Surface energy across films with (110) faces: locating a target value

The candidates are 15 films with (110) faces, and the target is a surface energy of 2.65 J/m², within 0.09 J/m². Calculations with LDA in the unnamed code treat them one at a time.

Values of the mean nearest-neighbour distance, known from earlier calculations, are given for each candidate in the table below.

```
candidate	crystal structure	film	mean nearest-neighbour distance (Å)
FeSi(110)	CsCl type	9.7 Å	2.312
GaSb(110)	zinc blende	4.3 Å	2.575
InSb(110)	zinc blende	4.6 Å	2.752
LaNiSi(110)	I4_1md	7.3 Å	2.447
PbS(110)	rock salt	6.3 Å	2.842
Al2CoNi(110)	P4/mmm	7.9 Å	2.388
Fe3CoB2(110)	Fmm2	3.5 Å	1.956
Li2SiO3(110)	Cmc2_1	4.6 Å	1.655
CaF2(110)	fluorite	15.1 Å	2.267
NiCu2(110)	fluorite	9.4 Å	2.287
PbTe(110)	rock salt	18.1 Å	3.059
Co2Ni2Pd(110)	I4mm	5.3 Å	2.389
ThS(110)	rock salt	10.0 Å	2.780
AlN(110)	zinc blende	18.5 Å	1.856
Ti2Ag(110)	I4/mmm	16.1 Å	2.742
```

For films with (110) faces, earlier results link a larger mean nearest-neighbour distance with a lower surface energy in most cases, which indicates where to look next.

For NiCu2(110), the first candidate, the result is 1.71 J/m². The next candidate, AlN(110), has a smaller mean nearest-neighbour distance of 1.856 Å, chosen because the last result was too low. Its result is 2.61 J/m². This is the crystal sought, and the search ends.